## Screening films that contain antimony for a target electron affinity

The task is to find, among 11 films that contain antimony, a crystal whose electron affinity is 3.3 eV, with a tolerance of 0.1 eV. Each candidate is calculated in turn using PBE in SIESTA. The calculations use structures that had previously been relaxed with PBEsol. The table below lists the band gap of each candidate, taken from earlier calculations.

```
candidate        crystal structure    film  band gap (eV)
Al6SbAs5(10-10)               P31m  18.3 Å            1.4
Ca4Sb2Se(11-20)              P-6m2   7.4 Å            0.8
Ga5SbAs4(010)                   Cm   8.1 Å            1.0
AlSb(110)              zinc blende  19.6 Å            0.6
IrSbTe(010)                 Pca2_1  12.8 Å            0.4
GaInSbAs(11-20)               P3m1   8.6 Å            1.2
In2SbP(11-20)                  R3m   8.8 Å            1.1
MnSbS2Br(010)                 C2/m   3.8 Å            1.1
GaInSbN(11-20)                 R3m   3.9 Å            1.6
Ga3SbAs2(100)                 Imm2   6.2 Å            0.2
AlGaSbP(11-20)                 R3m   6.1 Å            0.0
```

Since earlier results for films that contain antimony show the electron affinity mostly to be smaller when the band gap is larger, the candidates are chosen with this in mind.

For the first candidate, MnSbS2Br(010), the electron affinity comes out at 4.2 eV. That is too high, so the next candidate is a crystal with a larger band gap: GaInSbN(11-20), whose band gap is 1.6 eV. It gives 3.3 eV. The result fits the target, so this is the crystal in question. In all, two runs were made.